Screening of crystals of two elements for a chosen elastic constant C44

Among 14 crystals of two elements, we search for one with an elastic constant C44 of 39.08 GPa within 3.00 GPa. Candidates are computed one by one using PBE in the unnamed plane-wave code.

From earlier calculations, the mean nearest-neighbour distance of every candidate is already known and is given in the following table.

\begin{tabular}{lrr}
\hline
candidate & structure & mean nearest-neighbour distance (Å) \\
\hline
VC & rock salt & 2.078 \\
NiSi & P2\_13 & 2.366 \\
Si7Ge5 & P3m1 & 2.401 \\
MgTe & rock salt & 2.988 \\
TlBr & rock salt & 3.387 \\
ZrO2 & P4\_2/mnm & 2.115 \\
Si2B13 & R-3m & 1.794 \\
V2Al & P4\_2/mnm & 2.478 \\
FePt3 & Cu3Au type & 2.766 \\
CaAg & CsCl type & 3.220 \\
AgAu7 & Fm-3m & 2.938 \\
LuS & rock salt & 2.692 \\
Al2S3 & R-3c & 2.392 \\
Fe3Sn & Fm-3m & 2.606 \\
\hline
\end{tabular}

Earlier results for crystals of two elements indicate that those with a larger mean nearest-neighbour distance mostly have a lower elastic constant C44, which is used to guide the search.

1. We begin with TlBr, obtaining 3.69 GPa.
2. Since the value is too low, MgTe is tried next, having a smaller mean nearest-neighbour distance of 2.988 Å. It yields 29.88 GPa.
3. Following a straight line through the last two results points to a mean nearest-neighbour distance of roughly 2.848 Å. The nearest candidate, FePt3 with 2.766 Å, gives 100.17 GPa.
4. A straight line through the last two results puts the target at a mean nearest-neighbour distance of about 2.959 Å. Closest among those left is AgAu7 (2.938 Å), which gives 37.16 GPa.

The result matches the target of 39.08 GPa, so this crystal is the one sought.